This section identifies which of 13 crystals that contain zinc has a Debye temperature of 393.02 K, within 20.00 K. The Debye temperature is calculated for one candidate at a time with MACE-MPA-0 in MACE.

Each candidate's volume per atom has been determined in earlier calculations. The values are as follows.

```
candidate           volume per atom (Å³)
ZnO (wurtzite)                    12.416
ScZn2Al3O8 (R-3m)                 10.389
MgZn4CdO6 (Cmmm)                  10.764
Mg4Zn3O7 (R-3m)                    9.871
ZnCuAgSnS4 (I-4)                  21.955
CaZnO2 (Cmmm)                     15.694
LaZnPt2 (P6_3/mmc)                19.351
Mg3ZnO4 (Cmmm)                     9.759
Mg5ZnSe6 (Cmmm)                   20.601
MgTaZnRe (F-43m)                  15.818
Zn2CdSnO4 (Pm)                    14.674
ZnOsO4 (P2/c)                     11.301
TiZnO3 (Pna2_1)                   10.389
```

In earlier work on crystals that contain zinc, crystals with a larger volume per atom were mostly found to have a lower Debye temperature. The search uses this tendency to select candidates.

TiZnO3 is taken first and gives 543.35 K.

A result above the target calls for a crystal with a larger volume per atom. The next candidate, Zn2CdSnO4 (14.674 Å³), gives 197.84 K.

A linear estimate from the last two results puts the target near a volume per atom of 12.253 Å³. The nearest remaining candidate is ZnO, at 12.416 Å³, which yields 393.11 K.

With its result inside the tolerance, this crystal is the one sought, and no further candidates are examined.